Target: a band gap of 0.5 eV, within 0.1 eV. Candidates: 8 crystals that contain scandium. Method: r2SCAN in the unnamed plane-wave code, one candidate per run. The input structures were relaxed with r2SCAN+rVV10 prior to this work.

Candidates and their known mean atomic masses:

| candidate | mean atomic mass (u) |
|---|---|
| ScBP2 (P-3m1) | 29.4 |
| Sc2Te2Se (R-3m) | 84.8 |
| ScB3N4 (Imm2) | 16.7 |
| Sc2GeSe4 (R3m) | 68.3 |
| ScGeSbTe4 (R3m) | 107.1 |
| ScPbPI2 (P-6m2) | 107.4 |
| Sc3BiTe2Se4 (Cm) | 91.5 |
| ScInTe3 (Cmc2_1) | 108.5 |

The selection uses a trend from earlier results for crystals that contain scandium: where the mean atomic mass is higher, the band gap is mostly larger.

1. First run: ScBP2, with a band gap of 0.0 eV.
2. The result falls short of the target. The next candidate has a higher mean atomic mass: Sc2Te2Se (84.8 u), which gives 0.5 eV.

The crystal therefore matches the target, and no further candidates are needed.